# Screening crystals that contain ruthenium by mean nearest-neighbour distance

Which of 12 crystals that contain ruthenium reaches a mean nearest-neighbour distance of 2.71 Å, within 0.03 Å? We answer by computing candidates in turn with rSCAN in VASP 6.6.1. The mean atomic mass is already known for every candidate, as listed below.

```
candidate,mean atomic mass (u)
ZrRu (CsCl type),96.15
Al2Ru (antifluorite),51.68
Ru2N (R-3m),72.05
BaRu2As2 (I4/mmm),97.86
TiRuTe (half-Heusler),92.18
VRuSi (half-Heusler),60.03
AlCuIrRu (P4mm),95.95
Ta2RuW (Heusler),161.70
RuSi (CsCl type),64.58
Ru7Si4 (P-6m2),74.53
TaNbRu2 (P4/mmm),119.00
BaSrRu2O6 (Imm2),52.31
```

Earlier results for crystals that contain ruthenium show that a higher mean atomic mass mostly goes with a larger mean nearest-neighbour distance. This trend guides the choice of candidates. We compute AlCuIrRu first and obtain 2.53 Å. The value lies below the target, so we move to a higher mean atomic mass. TaNbRu2 has 119.00 u and gives 2.71 Å. The target, 2.71 Å, is thus met by this crystal. In total the search took two runs.